A series of LDA calculations with Quantum ESPRESSO was used to identify the biaxial strain in the (111) plane at which the strain normal to the plane of Nb3Si (Pm-3n) comes to 2.57 %, within 0.20 %. Calculations are available only at the following settings: -2.4, -1.2, +1.2 and +2.4 %.

The search started at +2.4 % with a result of -2.37 %. Because a crystal that is stretched in a plane usually gets thinner across it, a value that is too low indicates on which side the target lies. The next run was therefore made at +1.2 % and yielded -1.18 %. The straight line through the last two points meets the target at roughly -2.6 %. We therefore ran -2.4 %, the nearest available setting, and obtained 2.45 %. This agrees with the target of 2.57 % within the tolerance, and the search ends after three runs.